This entry tracks the search for the biaxial strain in the (001) plane that brings the volume per atom of Si11Sn (C222) to 16.280 Å³, within 0.020 Å³, using SevenNet-0 calculations in SevenNet. We only have calculations at -1.6, -0.8, 0, +0.8 and +1.6 %, so those are the settings to choose from.

The first run, at 0 %, gives 16.405 Å³.

The value so far is too high. Since stretching a crystal usually gives it more volume, the next setting to try is -0.8 %, which gives 16.284 Å³. It is within the tolerance, so the search is done after two runs.